## Control of the minimum direct gap of Mg2ZnO3 (P-3m1) by the biaxial strain in the (0001) plane

Which biaxial strain in the (0001) plane gives Mg2ZnO3 (P-3m1) a minimum direct gap of 3.98 eV, within 0.01 eV? Runs with r2SCAN in VASP settle the question. Calculations are available only at the following settings: -1.2, 0, +1.2 and +2.4 %.

The search begins at -1.2 %, with a result of 4.07 eV.

A value that is too high at an extreme setting leaves one direction open. The search moves to +1.2 %, which gives 3.88 eV.

By a linear estimate, the target lies at about -0.1 %. The next run uses the nearest available setting, 0 %, and gives 3.98 eV.

The result meets the target of 3.98 eV within the tolerance, so no further run is needed. The search took three runs.